Finding the thickness of a film with (010) faces that gives ZrSi (Pnma) a chosen work function

We look for the thickness of a film with (010) faces at which ZrSi (Pnma) has a work function of 3.955 eV, within 0.020 eV, using PBEsol in GPAW. Before these calculations, all structures had been relaxed with PBE. Runs are possible only at the following settings: 3.8, 5.7, 7.6 and 9.5 Å.

Our first run is at 9.5 Å. It yields 3.578 eV. Since the first run already used a setting at the edge of the range and gave too low a value, only one direction is left. The run with 5.7 Å gives 3.818 eV.

We are closer, but not there yet. Going further, to 3.8 Å, gives 3.953 eV. That is within the tolerance, which ends the search after three runs.